**Finding the right share of Sn replaced by Hf for the formation energy of SnS2 (Fd-3m)**

For SnS2 (Fd-3m), we want a formation energy of -1.2543 eV/atom (within 0.0600 eV/atom) and ask which share of Sn replaced by Hf gives it. Calculations with PBEsol in VASP 6.6.1 were used to find out. Only the settings 0, 25, 50, 75 and 100 % were possible for the runs.

The run at 0 % comes out at -0.4318 eV/atom. The value from the first run, at the extreme setting, was too high. With only one direction left to go, we moved on to 25 %. This run gave -0.6739 eV/atom. A linear estimate based on the last two runs gives about 85 %. We ran 75 %, as close to that as possible, and obtained -1.2606 eV/atom. We stopped here, since this result is within the tolerance. In total the search took three runs.

Below is a table of all the runs mentioned above, kept in the order in which they were run.

```
share replaced (%)  formation energy (eV/atom)
0                                      -0.4318
25                                     -0.6739
75                                     -1.2606
```